To find a band gap of 1.8 eV within 0.1 eV among 10 crystals of space group P2_1, the candidates are calculated one by one with PBE in GPAW. Structural relaxation preceded these calculations and was performed with PBEsol. The mean atomic mass of each candidate is already known and is listed below.

| candidate | mean atomic mass (u) |
|---|---|
| Zn2SiGeN4 | 36 |
| Cd2SiGeN4 | 48 |
| SiAsPO7 | 25 |
| Co2SiGe | 55 |
| Co2As2PCl | 56 |
| CoNiSiGe | 55 |
| Ni4Si3Ge | 49 |
| Na5InSe2S2 | 45 |
| MgZnSi2N4 | 25 |
| PdMoGe2 | 87 |

Among crystals of space group P2_1, a higher mean atomic mass mostly goes with a smaller value of band gap, according to earlier results. The search makes use of this.

The first candidate is MgZnSi2N4, with a band gap of 3.7 eV.

To bring the value down, the next candidate is Cd2SiGeN4, with a higher mean atomic mass of 48 u. Its result is 1.4 eV.

A straight line through the previous two results reaches the target at a mean atomic mass of about 44 u. Calculating Na5InSe2S2, the closest remaining candidate at 45 u, gives 1.8 eV.

With this result the search for a crystal matching 1.8 eV is complete.